Question: which of 12 crystals of three elements reaches a minimum direct gap of 2.84 eV, within 0.10 eV? I answer it one calculation at a time, with PBE in Quantum ESPRESSO.

Earlier calculations give the volume per atom of each candidate:

```
candidate	structure	volume per atom (Å³)
YVO4	I4_1/amd	13.61
HfSO	P2_13	15.44
MgSiN2	R-3m	8.61
Ga4As3P	R3m	23.02
YAl3N4	P3m1	12.40
KAsO2	R-3m	14.72
Ge2SiN4	I-42d	10.98
Mg4ZnSe5	C2/m	20.59
BaSrO4	I422	15.50
Ag2HBr	P4/nmm	19.79
TaCu3S4	P-43m	21.21
Ge2PbTe3	P-3m1	29.78
```

Earlier results for crystals of three elements show that those with a larger volume per atom mostly have a smaller minimum direct gap. I use this to choose candidates.

I start with Mg4ZnSe5. Its minimum direct gap comes out at 1.22 eV. That is below the target. Next is YVO4, with a smaller volume per atom of 13.61 Å³. Result: 2.89 eV. So this is the one, and I stop here.